### Pressure and the volume per atom of SrSiSb (R3)

This search looked for the pressure that brought the volume per atom of SrSiSb (R3) to 29.11 Å³, within 0.05 Å³, using PBEsol calculations in the unnamed plane-wave code. Runs were possible only at 0, 0.5, 1 and 1.5 GPa.

The search began at 0.5 GPa, which gave 28.74 Å³. At this point the result was too low. It is known that pressure lowers the volume per atom, so the search moved to 0 GPa. This gave 29.08 Å³. That value was close enough to 29.11 Å³, and the search stopped there, having taken two runs.